How to pick, from crystals that contain caesium, a crystal with a chosen volume per atom

We want to find, among 11 crystals that contain caesium, a crystal with a volume per atom of 46.408 Å³, allowing 1.000 Å³ either way. The volume per atom is calculated for one candidate after another with PET-MAD-S 1.6 in UPET.

Here is the mean atomic mass of each candidate, known before the search begins.

```
candidate     structure  mean atomic mass (u)
CsAlO2            Fd-3m                    48
CsKPtF6           F-43m                    53
Cs2Rb2Se3S3          Cm                    77
Cs2GeF6           Fm-3m                    50
CsNaF2           P4/mmm                    48
Cs2AgBiI4Br2     I4/mmm                   125
CsLiMoO4            I-4                    43
CsLiMoSe4         F-43m                    79
CsScCl4        P4_2/nmc                    53
Cs2GePbI6          P4/m                   131
Cs2CuBiCl6       P4/mmm                    75
```

When we look at earlier results for crystals that contain caesium, a higher mean atomic mass tends to go with a larger volume per atom. That gives us a sensible way to choose. We start with CsAlO2. The calculation gives 16.742 Å³. We are below the target, so we go to Cs2AgBiI4Br2, whose mean atomic mass of 125 u is higher. This gives 41.677 Å³. The result is below the target. Following the rule of thumb, we move to a higher mean atomic mass and choose Cs2GePbI6 (131 u), which gives 45.833 Å³. This lies within the tolerance, so the search ends with this crystal.